This search determines the biaxial strain in its plane that brings the ionisation energy of AlI3 (single layer) to 6.294 eV (tolerance 0.009 eV). Each run is a PBE calculation in GPAW 26.7.0. Runs are available only at 0, +1, +2 and +3 %.

At +3 %, the starting point, the result is 6.405 eV. With the first run at an end of the range and its result too high, the remaining candidates lie on one side. +2 % is run next and gives 6.358 eV. A linear estimate from the last two runs puts the target near +0.6 %. The closest setting available is +1 %, and it yields 6.291 eV. This meets the target of 6.294 eV within the allowed deviation. No further runs are needed.